Our target is a mean nearest-neighbour distance of 2.4507 Å, within 0.0500 Å, among 11 crystals of space group Amm2. The mean nearest-neighbour distance is calculated one crystal at a time with PBE+D3(BJ) in GPAW. For each candidate we already know the mean atomic mass, shown in the table below.

<table>
<tr><th>candidate</th><th>mean atomic mass (u)</th></tr>
<tr><td>LaCeTe6</td><td>131</td></tr>
<tr><td>MgCd3S4</td><td>61</td></tr>
<tr><td>AlB5P3N3</td><td>18</td></tr>
<tr><td>Ru2Br5Cl</td><td>80</td></tr>
<tr><td>Cu3AuO8</td><td>43</td></tr>
<tr><td>SrHfTe6</td><td>129</td></tr>
<tr><td>TiMoN2F4</td><td>31</td></tr>
<tr><td>VAlAs2I2</td><td>80</td></tr>
<tr><td>LaLuTe6</td><td>135</td></tr>
<tr><td>Al2PN</td><td>25</td></tr>
<tr><td>ScB5P6</td><td>24</td></tr>
</table>

Earlier results give a guide for crystals of space group Amm2: when the mean atomic mass is higher, the mean nearest-neighbour distance is mostly larger as well.

The first candidate, Cu3AuO8, comes out at 1.9282 Å.

Below the target, so we choose VAlAs2I2, whose mean atomic mass of 80 u is higher, and obtain 2.6796 Å.

Going by a straight line through the last two points, a mean atomic mass of about 69 u should hit the target. The nearest candidate left is MgCd3S4 (61 u), giving 2.4836 Å.

So this is the crystal we wanted, and the search ends here.